I wanted to find, among 14 crystals that contain magnesium, one with a band gap of 2.9 eV give or take 0.2 eV. Each candidate was calculated in turn with WC in SIESTA 5.4.2.

I collected the formation energy of the candidates from earlier calculations in this table:

```
candidate      structure  formation energy (eV/atom)
MgZn2S3            I-4m2                      −1.026
MgPb2Se2S           P3m1                      −0.866
MgZn2CdTe4          P3m1                      −0.408
Sr2MgB2O6           C2/m                      −2.959
MgTiO3              C2/m                      −3.078
MgTl           CsCl type                      −0.085
Mg2ZnCdSeS3           Cm                      −1.085
Mg3SeO2            P-3m1                      −2.024
MgZnCd2O4             Pm                      −1.573
MgO          zinc blende                      −2.672
Mg3HgSeS3           P3m1                      −1.121
Mg2SiO4           spinel                      −2.855
MgZnO2            Pmc2_1                      −2.231
Mg3ZnSe4            P3m1                      −1.088
```

Earlier results for crystals that contain magnesium suggest that the band gap is mostly smaller when the formation energy is higher. That guided my choice.

For MgTl, my first candidate, the band gap is 0.0 eV. That is too low. The next candidate has a lower formation energy. It is Mg3SeO2, at −2.024 eV/atom, and it gives 0.0 eV. The value is too low, so MgTiO3 is tried next for its lower formation energy of −3.078 eV/atom. It gives 2.8 eV. This is the one, and the search ends here.